Among 16 films that contain iridium, we search for one with a density of states near the Fermi level of 0.633 states/eV per atom within 0.050 states/eV per atom, calculating each candidate separately with PBE in VASP 6.6.1.

The mean nearest-neighbour distance of each candidate is known from earlier calculations and is listed in the table below.

| candidate | crystal structure | film | mean nearest-neighbour distance (Å) |
|---|---|---|---|
| ZnIr2Si2(0001) | P-3m1 | 16.5 Å | 2.43 |
| Pt4Ir(001) | I4/m | 5.9 Å | 2.71 |
| LaIrSi3(100) | I4mm | 8.6 Å | 2.53 |
| CoIrRu(100) | Imm2 | 4.0 Å | 2.47 |
| Rh3IrSi4(010) | – | 9 Å, Ir at the surface | 2.38 |
| Ir2Ru(0001) | CdI2 type | 13.4 Å | 2.67 |
| Ni2AuIr(110) | Pmmm | 6.5 Å | 2.55 |
| Ir3Te4Se2(100) | – | 10 Å, Se at the surface | 2.58 |
| PdIr(10-11) | R-3m | 4.8 Å | 2.64 |
| NiIrGe2(100) | Pmn2_1 | 7.3 Å | 2.40 |
| Al3NiCuIr(110) | P4mm | 8.4 Å | 2.51 |
| Pd2Ir2SiGe(11-20) | P3m1 | 6.2 Å | 2.43 |
| Nb2Zn3Ir3(111) | – | 9 Å, Ir at the surface | 2.66 |
| CoIrSi2(010) | Pmc2_1 | 6.2 Å | 2.27 |
| TiIrO4(100) | I-4m2 | 5.8 Å | 1.91 |
| IrWO4(010) | Cmmm | 10.1 Å | 1.98 |

Among films that contain iridium, a larger mean nearest-neighbour distance has mostly come with a higher density of states near the Fermi level in earlier results. The search used this to decide which candidate to try.

1. We start with Nb2Zn3Ir3(111), which gives a density of states near the Fermi level of 0.723 states/eV per atom.
2. The result is above the target, so we choose a crystal with a smaller mean nearest-neighbour distance, namely PdIr(10-11) (2.64 Å). It gives 1.471 states/eV per atom.
3. Against the rule of thumb, PdIr(10-11) gives a result further from the target. The mean nearest-neighbour distance alone therefore does not decide the outcome, and the search goes on. Since the value is too high, the next candidate is Rh3IrSi4(010), with a smaller mean nearest-neighbour distance of 2.38 Å. Its result is 0.293 states/eV per atom.
4. A linear estimate from the last two results points to a mean nearest-neighbour distance of about 2.46 Å. The closest remaining candidate is CoIrRu(100), with 2.47 Å, which gives 1.616 states/eV per atom.
5. From a straight line through the last two results, the target should lie at a mean nearest-neighbour distance of about 2.40 Å. NiIrGe2(100), at 2.40 Å, is the nearest of those left and gives 0.602 states/eV per atom.

This crystal meets the target within the tolerance, which ended the search after five runs.